### Finding the pressure that gives Mg3ZnO4 (P4/mmm) a wanted volume per atom

Using PET-OMat-S in UPET, the volume per atom of Mg3ZnO4 (P4/mmm) is calculated at several values of the pressure until it comes to 9.471 Å³, within 0.050 Å³. The available settings are 0, 5, 10 and 20 GPa. Runs at other values are not possible.

Run 1 is at 0 GPa. It gives 9.792 Å³.

So far the result is too high. From physics we know that pressure lowers the volume per atom. Following that, the next run is at 10 GPa, which gives 9.250 Å³.

A straight line through the last two runs reaches the target at about 5.9 GPa. The nearest available setting is 5 GPa, which gives 9.503 Å³.

That is close enough to the target 9.471 Å³, and the search ends after three runs.